### Crystals that contain silicon and their maximum zone-centre phonon frequencies without LO shift: finding a match

We're looking among 12 crystals that contain silicon for one with a maximum zone-centre phonon frequency without LO shift of 891 cm⁻¹, give or take 30 cm⁻¹. Each candidate is calculated with PBEsol in VASP 6.6.1, one after the other.

Each candidate's mean nearest-neighbour distance is already known from earlier calculations, and the table shows them.

```
candidate  structure  mean nearest-neighbour distance (Å)
Mn2MoSi      Heusler                                2.478
NiRuSi2         P4mm                                2.333
V3Si           Fm-3m                                2.538
Si3SnO8          P-4                                1.654
TiSi3C4        P-4m2                                1.907
SiGe5N8         R-3m                                1.907
SrCu2Si2      I4/mmm                                2.564
Si3Ge5Sn2         C2                                2.446
SiO2          P6_222                                1.617
SiGeO4          Cmmm                                1.809
HfSi2C3       Cmc2_1                                1.926
HfSiO4         P-6m2                                1.698
```

For crystals that contain silicon, the mean nearest-neighbour distance and the maximum zone-centre phonon frequency without LO shift have mostly moved in opposite directions in earlier results: a larger mean nearest-neighbour distance, a lower maximum zone-centre phonon frequency without LO shift. That tells us where to look next.

First we calculate HfSiO4. The result is 1176 cm⁻¹. Since that's too high, we look for a larger mean nearest-neighbour distance. For HfSi2C3 the mean nearest-neighbour distance is 1.926 Å, and the result is 845 cm⁻¹. Since that's too low, we look for a smaller mean nearest-neighbour distance. For TiSi3C4 the mean nearest-neighbour distance is 1.907 Å, and the result is 852 cm⁻¹. The value is below the target, so we move to SiGeO4, with its smaller mean nearest-neighbour distance of 1.809 Å. It gives 872 cm⁻¹. This is close enough to the target of 891 cm⁻¹, so the search can stop with this crystal.